Searching among crystals that contain oxygen for a target density

Among 11 crystals that contain oxygen, we look for a density of 3.430 g/cm³, within 0.100 g/cm³, by computing one candidate at a time with SevenNet-l3i5 in SevenNet.

All candidates come with a known mean atomic mass, given in the following table.

| candidate | structure | mean atomic mass (u) |
|---|---|---|
| BeCu4O6 | R-3m | 33 |
| Na2TaNbO6 | Pm | 42 |
| Sr2TiTaO6 | P4/mmm | 50 |
| Mg2Zn3O5 | R3m | 32 |
| Sr3CaAl6O13 | R3m | 29 |
| Sr2CaHf3O9 | P4/mmm | 60 |
| SiSn6O8 | P6_3mc | 58 |
| MgAl2O4 | spinel | 20 |
| Na2TaNbO6 | Fm-3m | 42 |
| WAsO5 | Pnma | 48 |
| Sc4AlGa3O12 | R3 | 30 |

Earlier results for crystals that contain oxygen show that those with a higher mean atomic mass mostly have a higher density, and this guides the choice of candidates. The search begins with BeCu4O6, which yields 4.646 g/cm³. A lower mean atomic mass should lower the result, so we calculate MgAl2O4, with 20 u, and find 3.464 g/cm³. The value matches the target of 3.430 g/cm³ within the tolerance, so this crystal ends the search after two runs.